For 12 crystals of space group I-4 that contain oxygen, the transverse speed of sound is calculated with PET-MAD-S 1.6 in UPET, candidate by candidate, until one reaches 2.169 km/s within 0.080 km/s. The following table lists the mean nearest-neighbour distance for each candidate, taken from earlier calculations.

| candidate | mean nearest-neighbour distance (Å) |
|---|---|
| BaW2PbO8 | 1.9336 |
| NaScW2O8 | 1.8792 |
| ZrHfGe2O8 | 1.8319 |
| LiAlGeO4 | 1.7956 |
| WMoPb2O8 | 1.9197 |
| BPO4 | 1.4752 |
| GaPO4 | 1.5833 |
| AlPO4 | 1.5636 |
| TiCrBi2O8 | 1.8534 |
| NaInW2O8 | 1.8839 |
| BaCaW2O8 | 1.9218 |
| HfGe2SnO8 | 1.8284 |

Among crystals of space group I-4 that contain oxygen, a larger mean nearest-neighbour distance mostly goes with a lower transverse speed of sound, according to earlier results. This guides the choice of candidates.

For LiAlGeO4, the first candidate, the result is 3.327 km/s. Since the value is above the target, a crystal with a larger mean nearest-neighbour distance is chosen next. This is BaW2PbO8, at 1.9336 Å, and it gives 1.476 km/s. Linear estimate from the last two results: a mean nearest-neighbour distance of about 1.8819 Å. Nearest candidate left: NaInW2O8, with 1.8839 Å, giving 1.729 km/s. A straight line through the last two results puts the target at a mean nearest-neighbour distance of about 1.7975 Å. Of the remaining candidates, HfGe2SnO8 comes nearest, at 1.8284 Å, and gives 3.270 km/s. The linear estimate from the last two results is a mean nearest-neighbour distance of about 1.8681 Å. The closest remaining candidate is NaScW2O8, with 1.8792 Å. It gives 2.100 km/s. That is within the tolerance, which ends the search with this crystal.